For Bi4PIO4 (C2/m), the biaxial strain in the (001) plane that gives a minimum direct gap of 0.311 eV, within 0.006 eV, is sought with PBEsol calculations in VASP. The search is limited to runs at -0.75, 0, +0.75 and +1.5 %.

Run one: 0 %, with 0.242 eV. That is too low, and one run does not show which way to go. A second run at -0.75 % gives 0.196 eV. Wrong direction. The next run, at +0.75 % on the other side, gives 0.282 eV. A linear estimate from the last two runs puts the target near +1.26 %. The closest setting, +1.5 %, yields 0.313 eV. The result lies within tolerance, and the search is complete after four runs.